**Matching a required effective electron mass within a set of crystals that contain oxygen**

This entry documents a search among 9 crystals that contain oxygen for an effective electron mass of 0.269 mₑ (tolerance 0.020 mₑ), evaluating candidates individually with PW91 in SIESTA. Values of minimum direct gap from earlier calculations are available for all candidates and are shown here.

```
candidate   structure  minimum direct gap (eV)
Mg3CdO4          P3m1                    1.203
AlInO3           R-3c                    1.870
Sr2ZrHfO6        I4/m                    3.808
Al3GaO6            Cm                    3.737
La4Se3S2O2       Amm2                    0.995
Na2TaNbO6          R3                    2.469
ScIn3O6            Cm                    1.503
SrCaSn2O6      P4/mmm                    0.712
ZrGeO4           Cmmm                    1.033
```

In earlier results for crystals that contain oxygen, the effective electron mass was mostly larger when the minimum direct gap was larger. This tendency is used to select among the candidates.

Calculated first, SrCaSn2O6 has an effective electron mass of 0.154 mₑ. This result is too low. A crystal with a larger minimum direct gap is therefore next. This is ScIn3O6, with a minimum direct gap of 1.503 eV. It gives 0.232 mₑ. The straight line through the two most recent results reaches the target at a minimum direct gap of about 1.878 eV. AlInO3, whose minimum direct gap of 1.870 eV is nearest, yields 0.266 mₑ. This value lies within the tolerance, which identifies the crystal sought. The search stops after three runs.